Using VASP 6.6.1 with PBEsol, we search for the biaxial strain in the (0001) plane at which Ni3TeO6 (R3) has a density of 6.39 g/cm³, to within 0.01 g/cm³. Runs can be done at -2, -1, 0, +1 and +2 %, but not at any setting in between or beyond.

The first run, at 0 %, gives 6.51 g/cm³.

Physics helps here: stretching a crystal usually lowers its density. As the current value is too high, we move to +1 %. The result is 6.45 g/cm³.

Drawing a straight line through the last two points puts the target near +2.0 %, so we run at +2 %, the closest setting available, and get 6.39 g/cm³.

This result is close enough, so no further runs are needed.